The exercise asked at which biaxial strain in the (110) plane the mean nearest-neighbour distance of Ba2NbRuO6 (P4/mmm) reached 2.209 Å, within 0.002 Å. Calculations with SevenNet-l3i5 in SevenNet 0.13.0 were used to answer it. Only -1.5, 0, +1.5 and +3 % were open to calculation, so the answer had to be chosen from among these values.

The search started with a run at 0 %, which gave 2.188 Å. Given a value that was too low, and given that stretching a crystal usually moves its atoms apart, the search moved to +3 %. The calculation returned 2.208 Å. This was within the tolerance of the target, and the search ended after two runs.